Searching crystals that contain copper for a target density

Which of 11 crystals that contain copper has a density of 5.835 g/cm³, within 0.300 g/cm³? We calculate the density one candidate at a time with PBEsol in VASP. The following table gives the known mean atomic mass of each candidate.

| candidate | structure | mean atomic mass (u) |
|---|---|---|
| Ni3Cu | P-6m2 | 60 |
| LiCuHBr | P3m1 | 38 |
| CoCu3 | P-6m2 | 62 |
| Fe5Co6CuPt2 | P4mm | 78 |
| CuAu2 | P6_3/mmc | 152 |
| Cu4Pt | Immm | 90 |
| LiCuO2 | P3m1 | 26 |
| NiCuRhRu | F-43m | 82 |
| SrHfCu8Ge2 | Cmmm | 77 |
| Ca2CuWO6 | Fm-3m | 42 |
| CoCuAg2 | Ama2 | 85 |

Among crystals that contain copper, a higher mean atomic mass has mostly gone with a higher density in earlier results. We use that to guide the choice.

The search begins with CoCu3. Its density is 9.332 g/cm³. The result is too high, so the next mean atomic mass should be lower. LiCuO2 has 26 u. It gives 4.512 g/cm³. A linear estimate based on the last two results gives a mean atomic mass of roughly 36 u. Among those left, LiCuHBr is closest at 38 u. Its result is 4.353 g/cm³. With LiCuHBr, the result went the wrong way despite the rule of thumb. The mean atomic mass is not the whole story, but we continue. Since the result is below the target, the next candidate should have a higher mean atomic mass. We choose Ni3Cu (60 u), which gives 9.369 g/cm³. A straight line through the last two results puts the target at a mean atomic mass of about 44 u. Of the candidates left, Ca2CuWO6 comes nearest (42 u), and it gives 5.966 g/cm³. With that, the crystal we were after is found, after five runs.